This section describes a search among 13 crystals of two elements for a maximum instantaneous d-shell moment of 1.88 μB, within a tolerance of 0.04 μB. Each candidate was calculated in turn with PBEsol+DMFT as implemented in w2dynamics. All structures were taken from an earlier relaxation with r2SCAN. The calculations assume a paramagnet at 600 K. Below, the candidates are listed together with their maximum lasting d-shell moment from earlier calculations.

```
candidate  structure  max. lasting moment of a d shell (μB)
NiIr            R-3m                                  0.169
Ti2Pd         I4/mmm                                  0.109
TaPd            R-3m                                  0.016
NbAl          P4/mmm                                  0.093
TiC          WC type                                  0.000
CoCu7          P-6m2                                  1.134
Nb4O5       P4_2/nmc                                  0.090
NbS         P6_3/mmc                                  0.211
VMo2          I4/mmm                                  0.107
Ta2V          I4/mmm                                  0.456
PdPt3         I4/mmm                                  0.079
Al2Ni         I4/mcm                                  0.006
Al3Ru2         P-3m1                                  0.066
```

For crystals of two elements, earlier results indicate that the maximum instantaneous d-shell moment is mostly larger where the maximum lasting d-shell moment is larger. The choice of candidates follows this trend.

The first candidate is Nb4O5, whose maximum instantaneous d-shell moment comes out as 1.58 μB. The result falls short of the target, which points to a crystal with a larger maximum lasting d-shell moment. For NbS, with 0.211 μB, the value is 1.77 μB. This is below the target, so we turned to Ta2V, whose maximum lasting d-shell moment of 0.456 μB is larger. Its result is 1.89 μB. With this result, the crystal is identified after three runs.